Among 9 crystals of space group I4_1/amd, one with a maximum zone-centre phonon frequency without LO shift of 422.21 cm⁻¹, within 8.00 cm⁻¹, was to be found. Candidates were calculated one at a time with r2SCAN in the unnamed plane-wave code.

From earlier calculations, the following values of volume per atom are available for the candidates:

| candidate | volume per atom (Å³) |
|---|---|
| LaSi2 | 21.84 |
| ThO2 | 19.79 |
| SrSi2 | 22.78 |
| SrCu2O2 | 14.59 |
| ZrTiC2 | 11.68 |
| HfNbC2 | 11.82 |
| ScPO4 | 10.49 |
| Ti2N | 12.58 |
| Ag2PbO2 | 16.87 |

For crystals of space group I4_1/amd, a larger volume per atom has been found in earlier results to go mostly with a lower maximum zone-centre phonon frequency without LO shift. The choice was guided by this.

A value of 633.65 cm⁻¹ was obtained for Ti2N, the first candidate.

To bring the result down, ThO2 was taken next, as its volume per atom of 19.79 Å³ is larger. It gave 499.89 cm⁻¹.

The result exceeded the target, and LaSi2, whose volume per atom was 21.84 Å³, was chosen for its larger volume per atom. It gave 425.98 cm⁻¹.

This lies within the tolerance, and the search was stopped after three runs, with this crystal as the result.